Finding the biaxial strain in the (001) plane that gives WMo (CsCl type) a target mean nearest-neighbour distance

Problem: find the biaxial strain in the (001) plane for which the mean nearest-neighbour distance of WMo (CsCl type) is 2.7288 Å, within 0.0020 Å. Method: calculations with LDA, carried out in Quantum ESPRESSO 7.5. Calculations can only be carried out at the following settings: -1, 0, +1 and +2 %.

A first run is made at 0 %, and it gives 2.7034 Å. The value so far is too low. Since stretching a crystal usually moves its atoms apart, the next setting to try is +2 %, which gives 2.7275 Å. So +2 % is the setting we were looking for: it gives 2.7275 Å, which meets the target, and it took two runs to get there.